Setting the volume per atom of AlGa4As5 (Imm2) by varying the strain along [100] under uniaxial stress

Calculations with GFN1-xTB in tblite are used to find the strain along [100] under uniaxial stress at which the volume per atom of AlGa4As5 (Imm2) equals 23.467 Å³ within 0.010 Å³. The available settings are -2.25, -1.5, -0.75 and 0 %. No other setting can be run.

At 0 %, the first calculation gives 23.558 Å³. It is known that stretching a crystal usually gives it more volume. Because the current value is too high, the next run used -1.5 % and obtained 23.390 Å³. By a straight line through the last two runs, the target lies at about -0.81 %. Taking the nearest setting, -0.75 %, the result is 23.474 Å³. That result is within the tolerance, and the search stops after three runs.